The aim is to find, among 10 crystals that contain lutetium, one whose effective hole mass equals 0.9 mₑ within 0.1 mₑ. Candidates are calculated one at a time with SCAN, using VASP. Earlier calculations provide the minimum direct gap of each candidate, listed as follows.

<table>
<tr><th>candidate</th><th>structure</th><th>minimum direct gap (eV)</th></tr>
<tr><td>CsLuCdSe3</td><td>Cmcm</td><td>2.62</td></tr>
<tr><td>LuYO3</td><td>R-3c</td><td>3.64</td></tr>
<tr><td>LaLuTa2O8</td><td>P2</td><td>4.69</td></tr>
<tr><td>LuTa2AlO8</td><td>P2</td><td>4.42</td></tr>
<tr><td>LaLuO3</td><td>R-3c</td><td>4.48</td></tr>
<tr><td>LuYTa2O8</td><td>P2</td><td>4.91</td></tr>
<tr><td>CsLuCdS3</td><td>Cmcm</td><td>3.23</td></tr>
<tr><td>LuScAl2S6</td><td>P2_1/c</td><td>1.48</td></tr>
<tr><td>LuScAl2Se6</td><td>P2_1/c</td><td>1.01</td></tr>
<tr><td>KLuZr2O6</td><td>Pmm2</td><td>4.41</td></tr>
</table>

Earlier results for crystals that contain lutetium show that those with a larger minimum direct gap mostly have a larger effective hole mass. This guides the choice of candidates.

For CsLuCdS3, the first candidate, the effective hole mass comes out as 0.7 mₑ. Being below the target, the result calls for a larger minimum direct gap. The next candidate, LuYO3 at 3.64 eV, gives 0.9 mₑ. The value for LuYO3, 0.9 mₑ, meets the target of 0.9 mₑ after two runs.